### Screening crystals that contain phosphorus by minimum direct gap: a guide for beginners

This search asks which of 16 crystals that contain phosphorus reaches a minimum direct gap of 0.5 eV, with a tolerance of 0.1 eV. The calculations use LDA in VASP and treat the candidates one by one. Before these calculations, the crystal structures had already been relaxed with a different method, PBEsol.

Before calculating anything, we collect the known mean atomic mass of every candidate in a table.

\begin{tabular}{lr}
\hline
candidate & mean atomic mass (u) \\
\hline
Si3GeP4SeO (P1) & 37.58 \\
Al3InAs3P (Pm) & 56.44 \\
AlIn4As2P3 (Cm) & 72.90 \\
Al2AsP (Pmn2\_1) & 39.96 \\
Al4SbAs2P (Cm) & 51.31 \\
Ca3AsPO8 (R3m) & 27.24 \\
NaLi5P2 (P3m1) & 14.95 \\
Al2In5As6P (Imm2) & 79.18 \\
Al2In3P5 (Imm2) & 55.33 \\
AlGa2In2P5 (Imm2) & 55.09 \\
BaNaCePO6 (F-43m) & 42.74 \\
HfP2S6 (Fdd2) & 48.09 \\
RuAsP (Pmn2\_1) & 68.99 \\
Al6As5P (Cm) & 47.29 \\
CuP2 (P2\_1/c) & 41.83 \\
In5BP6 (Cm) & 64.23 \\
\hline
\end{tabular}

Earlier results for crystals that contain phosphorus show that those with a higher mean atomic mass mostly have a smaller minimum direct gap, and we can use this to guide our choice.

To get started, we calculate Ca3AsPO8 and obtain 4.2 eV.

To bring the value down toward the target, we pick a crystal with a higher mean atomic mass, namely AlIn4As2P3 with 72.90 u. It yields 0.5 eV.

Since this result falls within the tolerance, we have found the crystal that matches 0.5 eV, after two runs.